# The maximum zone-centre phonon frequency without LO shift across crystals of three elements: finding a match

Our goal is a crystal with a maximum zone-centre phonon frequency without LO shift of 461.3 cm⁻¹, within 20.0 cm⁻¹, among 10 crystals of three elements. With PET-OMAD-S in UPET 0.3.1, we calculate one candidate at a time until we find one.

The following table shows the bulk modulus for each candidate, as obtained in earlier calculations.

| candidate | structure | bulk modulus (GPa) |
|---|---|---|
| Co3NiSi4 | R3 | 222 |
| VSiC2 | P6_3mc | 205 |
| Al4Sb3P | P-43m | 57 |
| Zr3Si3N8 | P-6 | 116 |
| CdHgS2 | R3m | 59 |
| ZnCd2S3 | Imm2 | 65 |
| Ga2InSb3 | I-4m2 | 45 |
| AlInS3 | P6_3/mmc | 82 |
| Ga6BiSb5 | P-4m2 | 47 |
| K3I2Br | P4/mmm | 15 |

We can guide the search with a trend seen in earlier results for crystals of three elements: where the bulk modulus is higher, the maximum zone-centre phonon frequency without LO shift is mostly higher as well.

1. The calculation for Zr3Si3N8, our first candidate, yields 942.2 cm⁻¹.
2. Since we are above the target, the next candidate should have a lower bulk modulus. We choose Ga2InSb3, whose bulk modulus is 45 GPa, and get 206.2 cm⁻¹.
3. A straight line through the last two results puts the target at a bulk modulus of about 70 GPa. Nearest remaining: ZnCd2S3 (65 GPa), which gives 313.1 cm⁻¹.
4. From the last two results, a linear estimate gives a bulk modulus of roughly 93 GPa. Among the candidates left, AlInS3 is nearest with 82 GPa. The result is 450.6 cm⁻¹.

This matches the target of 461.3 cm⁻¹, so the search stops after four runs.